This section records a search among 13 crystals of space group Fm-3m for one with a volume per atom of 34.15 Å³, within 2.00 Å³. Each candidate was calculated in turn with PBEsol in GPAW 26.7.0.

For all candidates, the mean atomic mass was known beforehand. It is listed here.

| candidate | mean atomic mass (u) |
|---|---|
| K2AlTlBr6 | 78.90 |
| SrCaMn2O6 | 33.36 |
| Ba3Sr | 124.90 |
| Rb2KVF6 | 37.50 |
| NaRePb2O6 | 71.96 |
| Cs3TlCl6 | 81.58 |
| Rb2NaScF6 | 35.29 |
| K2InBiI6 | 116.34 |
| ScPb2SbS6 | 77.35 |
| Na3TlF6 | 38.73 |
| AlInFe6C2 | 50.09 |
| Cs2PtBr6 | 104.48 |
| Rb3Na | 69.85 |

Among crystals of space group Fm-3m, earlier results show that those with a higher mean atomic mass mostly have a larger volume per atom. I used this to guide the choice. A first run for SrCaMn2O6 gives 10.68 Å³. That is too low, so I turned next to a crystal with a higher mean atomic mass: NaRePb2O6, whose mean atomic mass is 71.96 u. It gives 13.31 Å³. Since the result is too low, the next candidate has a higher mean atomic mass. I chose Cs2PtBr6 (104.48 u), which gives 33.27 Å³. This is the crystal sought, with a value that matches 34.15 Å³ within the tolerance.